**Finding the biaxial strain in the (111) plane at which BaSnO3 (cubic perovskite) reaches a target band gap**

Here the biaxial strain in the (111) plane is varied until the band gap of BaSnO3 (cubic perovskite) comes to 1.010 eV, allowing 0.030 eV either way. Each run is a rev-vdW-DF2 calculation in VASP. Before these calculations, the structures had been relaxed with a different method, PBEsol. Of all the settings one might want, only -2, -1, 0, +1 and +2 % can actually be computed.

A first run at 0 % comes out at 0.860 eV. Too low so far. To see which way the value moves, a second run at −1 % is needed, and it gives 1.016 eV. This result is close enough to 1.010 eV, and the search ends after two runs. Between the runs, an interpolation gives about −0.96 % as the setting for exactly 1.010 eV.